At what biaxial strain in the (001) plane does the mean nearest-neighbour distance of Rh (fcc) come to 2.6378 Å (within 0.0040 Å)? To find out, we ran GFN1-xTB calculations in tblite 0.8.0. Only a fixed set of settings is available for runs, namely -3, -2, -1 and 0 %.

The first result, at −1 %, is 2.6932 Å.

So far the result is too high. The physics helps here: stretching a crystal usually moves its atoms apart. Following that, we go to −2 %, which gives 2.6659 Å.

A straight line through the last two runs reaches the target at about −3.0 %. The nearest available setting is −3 %, which gives 2.6387 Å.

With that, the result is inside the tolerance and no further runs are needed.